# TiWSi4 (Amm2): finding the strain along [001] under uniaxial stress for a given density of states near the Fermi level

For TiWSi4 (Amm2), which strain along [001] under uniaxial stress gives a density of states near the Fermi level of 0.450 states/eV per atom, within 0.004 states/eV per atom? Each run is an r2SCAN calculation in VASP 6.6.1. Only the following settings are available: -3.6, -2.4, -1.2 and 0 %.

The first run is at -1.2 %. It gives 0.492 states/eV per atom.

The result exceeds the target. To find the direction, a second run is made at 0 %. Result: 0.531 states/eV per atom.

From the last two runs, a straight line puts the target at about -2.5 %. At -2.4 % the value is 0.463 states/eV per atom.

Not far enough yet. Continuing in the same direction, the run at -3.6 % gives 0.441 states/eV per atom.

The target of 0.450 states/eV per atom sits between two neighbouring settings, -3.6 % and -2.4 %. Neither result is within the tolerance. The best available choice is -3.6 %, which gives 0.441 states/eV per atom. A linear estimate places the target at about -3.1 %.